Among 11 crystals that contain indium, we look for a minimum direct gap of 0.69 eV within 0.03 eV. Candidates are run one after another, with LDA in SIESTA 5.4.2. Geometries were taken from an earlier relaxation with PBE.

The mean atomic mass of each candidate is already known:

| candidate | structure | mean atomic mass (u) |
|---|---|---|
| ScAlIn2N4 | Cm | 44.70 |
| Sc3InN4 | R-3m | 38.21 |
| AlGaIn2P4 | R3m | 56.28 |
| Al3InN4 | P3m1 | 31.47 |
| In2O3 | R-3c | 55.53 |
| Y6ScInN8 | C2/m | 50.33 |
| GaInN2 | Cm | 53.14 |
| Al2Ga3In3N8 | Cm | 44.98 |
| Al2GaInP4 | Pm | 45.30 |
| Sc3InN4 | Pmmm | 38.21 |
| Sc4GaInN6 | C2/m | 37.37 |

Earlier results for crystals that contain indium show that a higher mean atomic mass mostly goes with a smaller minimum direct gap. This guides the choice. We calculate Sc4GaInN6 first and get 0.95 eV. The value is above the target. We move to a higher mean atomic mass and try ScAlIn2N4 (44.70 u), which gives 1.22 eV. Against the rule of thumb, ScAlIn2N4 moves away from the target. The mean atomic mass is not all that matters. Since the result is too high, the next candidate has a higher mean atomic mass: In2O3, at 55.53 u, giving 0.90 eV. Too high. Next is AlGaIn2P4, whose mean atomic mass is higher, at 56.28 u. The result is 0.69 eV. That is the crystal we were after. The search ends.